# Searching crystals that contain thallium for a wanted Debye temperature

Out of 11 crystals that contain thallium, we want the one with a Debye temperature of 206 K, within 6 K. Calculations use MACE-MPA-0 in MACE 0.3.16 and treat one candidate at a time.

Below is the mean atomic mass of each candidate, known before the search starts.

```
candidate           mean atomic mass (u)
YTlGe (Cmcm)                      121.97
TlBO3 (R-3c)                       52.64
CsTlI2Br (P4/mmm)                 134.20
LiLa2ZnTl2 (P-6m2)                126.48
InTlP2 (R3m)                       95.29
GaTlAsP (Pmm2)                     95.00
TlAuP2 (R3m)                      115.82
Hf2InTlO6 (Amm2)                   77.22
Al4Ga3Tl (R-3m)                    65.18
VTl3SeS3 (R3m)                    104.90
Mn2GaTlNi4 (R-3m)                  77.34
```

For crystals that contain thallium, earlier results suggest a simple rule: a higher mean atomic mass usually means a lower Debye temperature. We let this rule steer the search.

For TlBO3, the first crystal we calculate, the Debye temperature is 343 K. That is too high, so the next candidate has a higher mean atomic mass: VTl3SeS3, with 104.90 u. It gives 140 K. From the last two results, a linear estimate gives a mean atomic mass of about 87.91 u. Among the crystals not yet calculated, GaTlAsP is closest with 95.00 u. Its result is 209 K. That makes it the crystal we set out to find.